**Selecting from crystals that contain cobalt by longitudinal speed of sound**

We searched 12 crystals that contain cobalt for one with a longitudinal speed of sound of 5.6 km/s, to within 0.1 km/s. Candidates were calculated one after the other with EAM in LAMMPS 22 Jul 2025.

The table below lists the mean atomic mass of each candidate, which is already known.

```
candidate    structure  mean atomic mass (u)
FeCoNi4Pt3          Cm                103.87
Fe3Co3Ni2         Pmmm                 57.72
CoNiPt            I4mm                104.24
Co7Pd6Pt        P4/mmm                 89.01
Co3Ni3Pd4           Cm                 77.86
Fe3Co3Ni2         P2/c                 57.72
CoNiPd           P-6m2                 74.68
Fe3Co3Ni5Pt         Pm                 69.41
Fe4Co3Ni         Im-3m                 57.36
Co6NiAg          P-6m2                 65.02
Co3AgW2           R-3m                108.72
Co3Ni4Cu          P2/m                 59.39
```

Earlier results for crystals that contain cobalt show that those with a higher mean atomic mass mostly have a lower longitudinal speed of sound. We use this to guide the choice of candidates. The search begins with Co3AgW2. Its longitudinal speed of sound is 5.0 km/s. The result falls short of the target, which points to a crystal with a lower mean atomic mass. For Co3Ni3Pd4, with 77.86 u, the value is 4.6 km/s. The result for Co3Ni3Pd4 moved away from the target, against the rule of thumb, so the mean atomic mass is not all that matters here. The search continues nonetheless. Since the result is too low, we moved to a lower mean atomic mass and calculated Fe4Co3Ni (57.36 u), obtaining 5.5 km/s. This crystal therefore meets the requirement, and no further candidates need to be calculated.